Calculations with PBE in GPAW were used to find the thickness of a hydrogen-capped film with (11-20) faces that brings the electron affinity of Si2GeSn (P3m1) to 2.75 eV within 0.04 eV. The computed settings are restricted to 4.1, 6.2, 8.2 and 10.3 Å.

The initial calculation at 10.3 Å yields 3.52 eV.

A value that is too high at the very end of the range leaves only the settings on one side to be tried, and the search accordingly moved to 8.2 Å, where the result was 3.37 eV.

The value approached the target but did not reach it. The next run, at 4.1 Å, yields 2.74 eV.

With this result inside the tolerance, the search is complete. It required three runs.

The runs are collected below in the order in which they were made.

| thickness (Å) | electron affinity (eV) |
|---|---|
| 10.3 | 3.52 |
| 8.2 | 3.37 |
| 4.1 | 2.74 |